**Search among crystals of space group Pmc2_1 that contain platinum for a given maximum zone-centre phonon frequency without LO shift**

Which of the 11 crystals of space group Pmc2_1 that contain platinum reaches a maximum zone-centre phonon frequency without LO shift of 228.9 cm⁻¹, within 7.0 cm⁻¹? To answer this, PET-OMat-S calculations in UPET are run for one candidate at a time. From earlier calculations, the volumes per atom of the candidates are as follows.

| candidate | volume per atom (Å³) |
|---|---|
| CoPtSi2 | 13.46 |
| VPt2Si3 | 14.55 |
| TaPt2Si3 | 15.55 |
| PdPtSi2 | 15.21 |
| Ta3NbPt2 | 17.57 |
| ZrPtGe2 | 18.35 |
| PdPtSiSn | 17.94 |
| Pt2WSi3 | 15.06 |
| Al2CoPt | 13.98 |
| NiPdPtSi | 14.00 |
| TiAl2Pt | 15.58 |

The choice draws on earlier results for crystals of space group Pmc2_1 that contain platinum: those with a larger volume per atom mostly show a lower maximum zone-centre phonon frequency without LO shift.

1. First in line is VPt2Si3, whose maximum zone-centre phonon frequency without LO shift is 401.2 cm⁻¹.
2. With the result too high, ZrPtGe2 is chosen for its larger volume per atom of 18.35 Å³. It yields 235.1 cm⁻¹.

That value lies close enough to 228.9 cm⁻¹, and this crystal ends the search after two runs.